## Screening crystals of space group R3m that contain sulfur by effective electron mass

Which of 13 crystals of space group R3m that contain sulfur gives an effective electron mass of 0.074 mₑ? We accept results within 0.010 mₑ. Calculations use LDA in CP2K 2026.2, one candidate at a time. The table below shows the minimum direct gap for each candidate. These values come from earlier calculations.

```
candidate    minimum direct gap (eV)
Zn3CdHgS5                      0.596
Mg5Se2S3                       2.405
Mg3Cd2Se2S3                    1.593
Zn2Cd5S7                       0.969
GaInS2                         0.825
Sn4Se3S5                       0.466
Bi2Te2S                        0.399
MoSeS                          1.734
MgHgS2                         0.572
Cd5Se4S                        0.393
Zn5Te4S                        0.446
In2SeS                         0.356
MgZn4CdS6                      1.522
```

The choice is guided by earlier results for crystals of space group R3m that contain sulfur. They show that a larger minimum direct gap mostly comes with a larger effective electron mass. First up is Bi2Te2S, with an effective electron mass of 0.107 mₑ. The result is above the target. The next candidate should have a smaller minimum direct gap. We take In2SeS, whose minimum direct gap is 0.356 eV, and get 0.076 mₑ. The result is close enough to the target. So this crystal is the one we wanted.